At which pressure does the volume per atom of AlNi (CsCl type) reach 11.12 Å³, within 0.03 Å³? We answer this with EAM calculations in LAMMPS 22 Jul 2025. In this exercise, calculations are limited to 0, 2.5, 5 and 7.5 GPa.

Our first run is at 7.5 GPa. The result is 10.88 Å³.

The current value is too low. We know that pressure lowers the volume per atom. That points to 5 GPa as the next setting, and it gives 11.03 Å³.

A linear estimate based on the last two runs points to about 3.5 GPa. We take the nearest available setting, 2.5 GPa, which gives 11.19 Å³.

None of the available settings works. The results for the neighbouring settings 2.5 GPa and 5 GPa lie on either side of 11.12 Å³, each outside the tolerance. The best we can offer is 2.5 GPa, at 11.19 Å³. A straight line between the two results gives about 3.6 GPa for the target.